The aim is to find the strain along [0001] under uniaxial stress at which AgPt (WC type) has a volume per atom of 16.299 Å³ within 0.010 Å³, using r2SCAN calculations in VASP. Runs are available only at 0, +0.75, +1.5 and +2.25 %.

A first calculation at 0 % yields 16.100 Å³. The current value is too low, and stretching a crystal usually gives it more volume. This points to +0.75 % as the next setting. It gives 16.160 Å³. A straight line through the last two runs reaches the target at about +2.49 %. The nearest available setting, +2.25 %, gives 16.295 Å³. The value falls inside the tolerance, and the search ends here.